The task is to find the biaxial strain in the (001) plane at which CoCuAg2 (Pmm2) has a strain normal to the plane of 2.1 %, within 0.4 %, using EAM calculations in LAMMPS 22 Jul 2025. Runs are possible at -3, -1.5, +1.5 and +3 %, and at no other settings.

The search opens at +3 %, with a result of -3.2 %. The result so far is too low, and physics points the way: a crystal that is stretched in a plane usually gets thinner across it. Moving accordingly to -1.5 % gives 1.8 %. Close enough: the search is complete.